The question here is which of the 8 crystals that contain tellurium comes to an effective electron mass of 0.255 mₑ, to within 0.020 mₑ. Calculations are done one candidate at a time, with LDA in PySCF. The crystal structures had been relaxed beforehand with rVV10, not with the method used for these calculations.

Previous calculations supply the minimum direct gap of each candidate, shown in the table that follows.

| candidate | structure | minimum direct gap (eV) |
|---|---|---|
| Pb4TeSeS2 | Pm | 0.410 |
| GeSb2Te2Se2 | R3m | 0.394 |
| GeBi3SbTe7 | P3m1 | 0.307 |
| Si4Sn4Te9S3 | P1 | 1.004 |
| WMoTe4 | P-6m2 | 0.792 |
| Ge2TeSe | Pmc2_1 | 0.427 |
| Sn4TeSeS2 | Pm | 0.713 |
| MoTeSe | P6_3mc | 1.147 |

Earlier work on crystals that contain tellurium suggests that their minimum direct gaps and effective electron masses mostly rise together, a larger minimum direct gap going with a larger effective electron mass. That guided the selection here.

Starting with Si4Sn4Te9S3, the calculated effective electron mass is 0.470 mₑ. With the result too high, the next choice is Sn4TeSeS2, which has a smaller minimum direct gap (0.713 eV). The calculation gives 0.354 mₑ. Draw a straight line through the last two results. It reaches the target near a minimum direct gap of 0.465 eV. The closest remaining candidate is Ge2TeSe (0.427 eV), and it gives 0.184 mₑ. The search was closed at this point. Its rule, together with the values found so far, narrows the minimum direct gap of the crystal sought to between 0.427 eV and 0.713 eV. None of the candidates still untried lies within that range, and the closest result remains Ge2TeSe's, at 0.184 mₑ.